At which biaxial strain in the (11-20) plane does the mean nearest-neighbour distance of InSb (wurtzite) come to 2.890 Å, within 0.001 Å? This is answered with calculations using PBE in CP2K 2026.2. At settings other than 0, +1.2, +2.4 and +3.6 %, no runs could be done.

The search begins at 0 %, and the result there is 2.881 Å. Up to this point the value was too low. It is known that stretching a crystal usually moves its atoms apart, so the search moved to +1.2 % and obtained 2.890 Å. This is within the tolerance, so the search ended after two runs.